Among 14 crystals that contain tantalum, one with a shear modulus of 147.07 GPa (tolerance 7.00 GPa) is sought. Each candidate is calculated in turn with PET-MAD-S 1.6 in UPET.

Earlier calculations give the formation energy of each candidate:

```
candidate          formation energy (eV/atom)
ZrTaN2 (P-6m2)                        −1.6439
TaNb5 (P2/m)                          −0.0029
HfTaW2N4 (Cm)                         −0.9401
Ta5NbN3 (Cm)                          −1.0554
TaWSi2Ge2 (C2/m)                      −0.1340
TaMoN2 (C2/m)                         −0.8231
LiTaAlP3 (Ama2)                       −0.4422
HfTa4C5 (C2/m)                        −0.8213
ZrTa2MoSi2 (Fmm2)                     −0.5685
TaSiC2 (R-3m)                          0.1475
TaPdGe (P4/nmm)                       −0.2771
TaNbVC3 (P-3m1)                       −0.6593
TaC (P6_3/mmc)                        −0.6249
TaSi3Ge3C (Cm)                         0.3553
```

Among crystals that contain tantalum, a higher formation energy has mostly gone with a lower shear modulus in earlier results, and the choice follows this.

Start with TaC: 107.68 GPa. The result is too low. HfTaW2N4, with the lower formation energy of −0.9401 eV/atom, follows and gives 189.14 GPa. Linear estimate from the last two results: formation energy about −0.7773 eV/atom. Closest remaining: HfTa4C5 at −0.8213 eV/atom, result 144.08 GPa. HfTa4C5 gives 144.08 GPa and meets the target. Total: three runs.